**Memo: bulk modulus requirement and candidate selection among crystals that contain tantalum**

This memo reports a search among 12 crystals that contain tantalum for one with a bulk modulus of 141.4 GPa, to within 7.0 GPa. Candidates are calculated one after another with PBEsol using the unnamed code. Below are the candidates with their volume per atom, obtained in earlier calculations.

```json
[
  {"candidate": "TiTaCu (P4/nmm)", "volume per atom (Å³)": 15.14},
  {"candidate": "Ta2NbC3 (P-3m1)", "volume per atom (Å³)": 10.97},
  {"candidate": "Ta3Al2W3 (R32)", "volume per atom (Å³)": 16.07},
  {"candidate": "Ta2VC3 (P-3m1)", "volume per atom (Å³)": 10.25},
  {"candidate": "Ta2Nb4C3 (P-3m1)", "volume per atom (Å³)": 13.75},
  {"candidate": "TiTaAl2 (P4/mmm)", "volume per atom (Å³)": 16.08},
  {"candidate": "Cs2TaNbO6 (P4/mmm)", "volume per atom (Å³)": 13.74},
  {"candidate": "TaVRuW (F-43m)", "volume per atom (Å³)": 14.80},
  {"candidate": "Ba2TaInO6 (P4/mmm)", "volume per atom (Å³)": 14.24},
  {"candidate": "TaMoN2 (Pmma)", "volume per atom (Å³)": 10.15},
  {"candidate": "TaNb3O8 (Cmmm)", "volume per atom (Å³)": 11.66},
  {"candidate": "Ta3Al5 (P4/mmm)", "volume per atom (Å³)": 16.03}
]
```

For crystals that contain tantalum, earlier results link a larger volume per atom to a lower bulk modulus in most cases. The choice of candidates follows that trend.

1. Cs2TaNbO6 was calculated first and gives 187.2 GPa.
2. Next, TiTaCu, picked for its larger volume per atom of 15.14 Å³ because the last value was too high. It returns 161.7 GPa.
3. The value is above target. A larger volume per atom should help, so Ta3Al5 (volume per atom 16.03 Å³) was run next and gives 148.7 GPa.
4. That is too high, so a crystal with a larger volume per atom is next: TiTaAl2, with a volume per atom of 16.08 Å³. It gives 142.1 GPa.

The crystal meets the requirement, so no further candidates are checked. Total: four runs.